Which of 12 crystals of space group Cm has a density of 5.2 g/cm³, within 0.1 g/cm³? We calculate the density one candidate at a time with LDA in SIESTA.

Below, each candidate is listed with its mean atomic mass, which we already know.

```json
[
  {"candidate": "Ga4AsN3", "mean atomic mass (u)": 49},
  {"candidate": "Ga3In3Se4S2", "mean atomic mass (u)": 78},
  {"candidate": "TaNb3N4O4", "mean atomic mass (u)": 48},
  {"candidate": "AlGa4InSe3S3", "mean atomic mass (u)": 63},
  {"candidate": "CdPbTe2", "mean atomic mass (u)": 144},
  {"candidate": "Al3GaIn2P6", "mean atomic mass (u)": 47},
  {"candidate": "AlIn3N4", "mean atomic mass (u)": 53},
  {"candidate": "Al2B2PN3", "mean atomic mass (u)": 19},
  {"candidate": "Al3Se2S", "mean atomic mass (u)": 45},
  {"candidate": "Na2HgSnSe3S", "mean atomic mass (u)": 79},
  {"candidate": "HfNbSn2Se8", "mean atomic mass (u)": 95},
  {"candidate": "SnC7", "mean atomic mass (u)": 25}
]
```

Earlier results give us a hint for crystals of space group Cm. Those whose mean atomic mass is higher mostly have a density that is higher, so we pick candidates with that in mind.

The search begins with Al3Se2S, which gives 3.2 g/cm³. With the result below the target, the next choice is HfNbSn2Se8, which has a higher mean atomic mass of 95 u. Its result is 6.6 g/cm³. A straight line through the last two results puts the target at a mean atomic mass of about 74 u. Of the crystals left, Ga3In3Se4S2 comes nearest, at 78 u, and gives 5.2 g/cm³. This crystal is the one we were looking for, and the search stops here.